The task: find, among 11 crystals that contain nitrogen, a crystal whose effective hole mass is 0.598 mₑ within 0.060 mₑ. We run MS2 in GPAW, one candidate at a time. Earlier calculations give the minimum direct gap of each candidate. The table below lists them.

| candidate | structure | minimum direct gap (eV) |
|---|---|---|
| ScAlN2 | P-4m2 | 3.176 |
| BN | zinc blende | 9.832 |
| HfPbN2 | P4/nmm | 0.594 |
| CaHfN2 | P4/nmm | 1.930 |
| NaCNO | R3m | 4.993 |
| ScInN2 | P-4m2 | 1.912 |
| ScAl2InN4 | P4mm | 1.148 |
| ScAl2GaN4 | P4mm | 1.138 |
| GaBN2 | R3m | 3.144 |
| InBN2 | P3m1 | 0.839 |
| GaAlN2 | P-4m2 | 2.880 |

Earlier results for crystals that contain nitrogen show that those with a larger minimum direct gap mostly have a larger effective hole mass. We use this to choose the next candidate.

The first candidate is ScAl2GaN4, and its effective hole mass comes out as 0.358 mₑ.

Since that is too low, we choose CaHfN2, with a larger minimum direct gap of 1.930 eV, and obtain 0.613 mₑ.

The search stops with this crystal, since it is the one we were looking for.